We search 10 crystals that contain aluminium for a maximum zone-centre phonon frequency without LO shift of 301 cm⁻¹, allowing 10 cm⁻¹. The candidates are calculated one after another with r2SCAN, using the unnamed plane-wave code. For each candidate the mean nearest-neighbour distance is already known from earlier calculations:

\begin{tabular}{lrr}
\hline
candidate & structure & mean nearest-neighbour distance (Å) \\
\hline
Al2W4CN & P-3m1 & 2.3156 \\
TiAl2Ir & I-4m2 & 2.7432 \\
InAlN2 & P-6m2 & 2.0538 \\
Al5GaP6 & Pmm2 & 2.3699 \\
ScAlCu2O4 & P-3m1 & 1.8825 \\
Al2Ga3As5 & Imm2 & 2.4535 \\
Al2GaInO6 & R3 & 1.9044 \\
LuSc2AlO6 & R3 & 1.9907 \\
GaAlN2 & Pmn2\_1 & 1.8992 \\
AlNiRu2 & F-43m & 2.5618 \\
\hline
\end{tabular}

Earlier results for crystals that contain aluminium show that those with a larger mean nearest-neighbour distance mostly have a lower maximum zone-centre phonon frequency without LO shift. This guides the choice.

The first candidate is LuSc2AlO6, with a maximum zone-centre phonon frequency without LO shift of 662 cm⁻¹.

To bring the value down, we pick a crystal whose mean nearest-neighbour distance is larger: AlNiRu2, at 2.5618 Å. The result is 302 cm⁻¹.

The search is therefore complete after two runs, and this crystal is the answer.